The pressure giving CuO2 (Cmcm) a density of 6.2 g/cm³ (within 0.1 g/cm³) is sought. Each run uses LDA in SIESTA. Runs are available only at 0, 5, 10 and 20 GPa.

Run 1, at 0 GPa: 6.0 g/cm³.

10 GPa was chosen next because pressure raises the density and the value so far is too low. It gives 6.4 g/cm³.

From a linear fit to the last two runs, target near 5.0 GPa. Closest setting 5 GPa gives 6.2 g/cm³.

This is within the tolerance around the target of 6.2 g/cm³, so the search ends here after three runs.